Which of 14 crystals that contain selenium has a longitudinal speed of sound of 5.1 km/s, within 0.1 km/s? We calculate the longitudinal speed of sound with MACE-MPA-0 in MACE 0.3.16, one candidate at a time.

We already have the mean atomic mass for each crystal, as follows.

| candidate | structure | mean atomic mass (u) |
|---|---|---|
| GaBiSb2Se6 | P1 | 100 |
| HfSn3Se4S4 | R3m | 82 |
| Pb4TeSeS2 | P2/m | 137 |
| NaLiTa2Se6 | Cmmm | 87 |
| Cd3Se2S | P-3m1 | 88 |
| Sn4PbSe5 | I4/mmm | 108 |
| Sn4SeSO6 | R3m | 57 |
| EuSe | rock salt | 115 |
| Pd2SeO | Fmmm | 77 |
| HfTiSe4 | Pc | 90 |
| Mg6Se5S | C2/m | 48 |
| RbOs2Se6 | Fd-3m | 104 |
| Sn3Se2S | P-3m1 | 91 |
| MgZn4SeS4 | R3m | 49 |

Earlier results for crystals that contain selenium show that those with a higher mean atomic mass mostly have a lower longitudinal speed of sound, and we use this to guide the choice.

1. Pb4TeSeS2 is the first candidate. Its result is 3.1 km/s.
2. This is too low, so we move to a crystal with a lower mean atomic mass: Pd2SeO, with 77 u. It gives 4.1 km/s.
3. The value is too low. MgZn4SeS4, whose mean atomic mass is lower at 49 u, comes next and gives 5.1 km/s.

This crystal meets the target within the tolerance, and no further candidates need to be checked.